The density of crystals that contain bromine compared with a target value

A crystal with a density of 4.67 g/cm³, to within 0.09 g/cm³, is to be found among 10 crystals that contain bromine. Each candidate is calculated in turn with LDA in VASP 6.6.1.

Known values of the mean atomic mass for the candidates are given in the following table.

| candidate | mean atomic mass (u) |
|---|---|
| SnH5CBr3N2 (Amm2) | 33.6 |
| Co2IBr3 (P-6m2) | 80.7 |
| Cs2ZrI5Br (I4mm) | 119.0 |
| Rb2In2Br3F3 (R3m) | 69.7 |
| CsCdI2Br (C2) | 115.8 |
| Na4Br2O (I4/mmm) | 38.3 |
| Cd2AsBr (R3m) | 94.9 |
| Hg2AsBr (R3m) | 139.0 |
| Zn2AsBr (R3m) | 71.4 |
| CsCdI2Br (Fmmm) | 115.8 |

A trend known from earlier results for crystals that contain bromine was used: a higher mean atomic mass mostly goes with a higher density.

The first candidate is CsCdI2Br (Fmmm), and its density comes out as 5.37 g/cm³.

The last value lies above the target. Moving to a lower mean atomic mass, Cd2AsBr (94.9 u) is calculated, and 5.42 g/cm³ is obtained.

For Cd2AsBr, the value moves away from the target, which shows that the mean atomic mass is not the only factor. The search is continued nonetheless. Since the value is too high, a candidate with a lower mean atomic mass is chosen. Zn2AsBr (71.4 u) gives 5.02 g/cm³.

A straight line through the last two results puts the target at a mean atomic mass of about 50.8 u. Of the remaining candidates, Na4Br2O comes closest (38.3 u), and it gives 3.17 g/cm³.

The straight line through the two latest results indicates a mean atomic mass of about 65.1 u. Among those left, Rb2In2Br3F3, at 69.7 u, is nearest. It yields 4.65 g/cm³.

The target 4.67 g/cm³ is thereby met, so this crystal was taken as the one looked for.